The search here runs through 8 films with (010) faces, looking for an ionisation energy of 4.73 eV within 0.07 eV. Each candidate is calculated in turn with PW91, using SIESTA. Structural relaxation was done beforehand, with PBEsol. Each candidate's band gap has been calculated before, and the values are listed below.

| candidate | crystal structure | film | band gap (eV) |
|---|---|---|---|
| Pb3Se2C3O7(010) | – | 8 Å, Se at the surface | 1.697 |
| PbCO3(010) | – | 8 Å, O at the surface | 3.524 |
| Ga2In2As3P(010) | Cm | 8.2 Å | 1.223 |
| Li2NbSbO6(010) | Amm2 | 6.6 Å | 2.185 |
| Ta2O5(010) | Cmmm | 19.5 Å | 0.835 |
| Si2N2O(010) | Cmc2_1 | 5.5 Å | 2.685 |
| Ca2Ge2Te3Se3(010) | Cm | 9.6 Å | 0.864 |
| Al2GaIn2As5(010) | Cm | 8.3 Å | 1.211 |

For films with (010) faces, earlier calculations suggest that the ionisation energy is mostly higher when the band gap is larger. The choice of candidates follows that trend.

Starting with Al2GaIn2As5(010), the calculation gives 5.10 eV.

Too high, then. Next is Ca2Ge2Te3Se3(010), whose band gap of 0.864 eV is smaller, and it yields 4.76 eV.

That matches the target of 4.73 eV, so this crystal is the one sought.